### Finding the biaxial strain in the (11-20) plane that gives KNbO3 (R3m) a desired mean nearest-neighbour distance

We want to find the biaxial strain in the (11-20) plane at which KNbO3 (R3m) has a mean nearest-neighbour distance of 2.060 Å, to within 0.003 Å, using PBEsol calculations in the unnamed code. Calculations are available only at the following settings: -4.5, -3, -1.5 and 0 %.

A first calculation at 0 % yields 2.070 Å. The value so far is too high. Since stretching a crystal usually moves its atoms apart, the next setting to try is -1.5 %, which gives 2.067 Å.

From a linear estimate based on the last two runs, the target should be reached near -5.0 %. The closest setting we can use is -4.5 %, and it yields 2.027 Å. The target lies between the results at -4.5 % and -1.5 %, so we try -3 %, which lies between them. It gives 2.050 Å. No available setting reaches the target of 2.060 Å within the tolerance. The neighbouring settings -3 % and -1.5 % give results on either side of the target, but both fall outside it. The closest is -1.5 %, with 2.067 Å. A straight line between the two results would reach the target at about -2.1 %.